Our question is this: which biaxial strain in the (0001) plane brings the mean nearest-neighbour distance of Zr2Ti2CN3 (R-3m) to 2.2167 Å, to within 0.0010 Å? To find out, we run calculations with PBEsol in CP2K 2026.2. One practical point before we go on: calculations can be done only at -0.75, 0, +0.75 and +1.5 %.

The calculation at 0 % comes first and gives 2.2029 Å. The current result is too low. We can use what we know, namely that stretching a crystal usually moves its atoms apart, to pick +1.5 % as the next setting. It gives 2.2172 Å. This result is within the tolerance, and we are done after two runs.